To find the pressure at which NbCu6Mo (P-6m2) has a volume per atom of 12.457 Å³ (within 0.030 Å³), I ran a series of r2SCAN calculations with VASP 6.6.1. Runs are only possible at 0, 2, 4 and 8 GPa, so the answer has to come from one of those settings.

Starting at 0 GPa, the calculation yields 12.973 Å³. Because pressure lowers the volume per atom, a result that is too high points toward 4 GPa. Running that setting gives 12.703 Å³. Following a linear estimate based on the last two runs, the target lies near 7.6 GPa. The nearest available choice, 8 GPa, gives 12.461 Å³. That meets the target within the tolerance, so we can stop here.

The table below lists every run from the steps above, in the order they were carried out.

| pressure (GPa) | volume per atom (Å³) |
|---|---|
| 0 | 12.973 |
| 4 | 12.703 |
| 8 | 12.461 |